**Pressure required for a target band gap in RbN3 (P4/mmm)**

Search over pressure for RbN3 (P4/mmm). Goal: band gap 3.607 eV ± 0.020 eV. Each run uses PBEsol in Quantum ESPRESSO 7.5. The available settings are limited to 0, 4, 8 and 12 GPa.

Run 1 at 0 GPa yields 3.713 eV. Run one sat at the edge of the available settings and came out too high. With one side left to search, 4 GPa is next. Result: 3.698 eV. The value moved toward the target without reaching it, so the next run goes further, to 12 GPa. It gives 3.561 eV. A straight line through the last two runs reaches the target at about 9.3 GPa. The nearest available setting, 8 GPa, gives 3.639 eV. Settings 8 GPa and 12 GPa are neighbours, and the target 3.607 eV falls between their results. Both lie outside the tolerance, so no setting is accepted. 8 GPa comes closest, with 3.639 eV. By linear interpolation the target corresponds to roughly 9.6 GPa.

The following table lists each of the runs above in the order in which they were carried out.

| pressure (GPa) | band gap (eV) |
|---|---|
| 0 | 3.713 |
| 4 | 3.698 |
| 12 | 3.561 |
| 8 | 3.639 |